Here, PBE calculations in VASP locate the strain along [100] under uniaxial stress that gives Zr2HfCo6Si6 (C2/m) a mean nearest-neighbour distance of 2.3603 Å to within 0.0004 Å. Only the settings -1.5, -0.75, 0, +0.75 and +1.5 % are available for this search.

A first run at 0 % returns 2.3683 Å.

The current value is too high. It is known that stretching a crystal usually moves its atoms apart. This points the search to -0.75 %, and the run there gives 2.3657 Å.

A straight line through the two latest results meets the target near -2.31 %. The closest available setting is -1.5 %, which gives 2.3605 Å.

This lies within the tolerance, so the search stops here.